## Identification of a crystal with a given maximum zone-centre phonon frequency without LO shift from among crystals of space group P4/mmm

Among 11 crystals of space group P4/mmm, one is sought whose maximum zone-centre phonon frequency without LO shift equals 195.3 cm⁻¹ within 10.0 cm⁻¹. The candidates are calculated one after the other with PW91 in VASP 6.6.1. Earlier calculations give the following values of volume per atom for the candidates.

| candidate | volume per atom (Å³) |
|---|---|
| Be2PtRu | 11.2 |
| TaRu | 16.1 |
| RuMo | 14.8 |
| NbRu | 16.1 |
| ScInN2 | 12.3 |
| RuW | 15.0 |
| Ti2CuRu | 14.6 |
| Nb3W | 17.7 |
| Al2CuRu | 13.5 |
| Nb2CuRu | 15.8 |
| ScAlN2 | 10.2 |

The choice is guided by earlier results for crystals of space group P4/mmm: where the volume per atom is larger, the maximum zone-centre phonon frequency without LO shift mostly takes a smaller value.

The first candidate is NbRu, whose maximum zone-centre phonon frequency without LO shift comes out as 146.8 cm⁻¹. Since the value is too low, a candidate with a smaller volume per atom is chosen, namely RuW (15.0 Å³). The calculation gives 199.0 cm⁻¹. The search is thus complete: this crystal meets the requirement within the tolerance.